The aim is to find the biaxial strain in the (0001) plane at which the band gap of PtSnS4 (P3m1) reaches 0.630 eV, to within 0.010 eV. Calculations with rev-vdW-DF2 in CP2K are used for this. Calculations are restricted to -3, -2, -1 and 0 %, with no values in between.

The search starts at 0 %, which gives 0.554 eV. Because the opening run sat at an extreme of the range and fell short, the search can move in one direction only. -2 % is next and yields 0.690 eV.

Drawing a straight line through the last two results gives about -1.1 %, so the next run is at -1 %, the nearest setting. It gives 0.626 eV. That is close enough to 0.630 eV, and the search finishes here.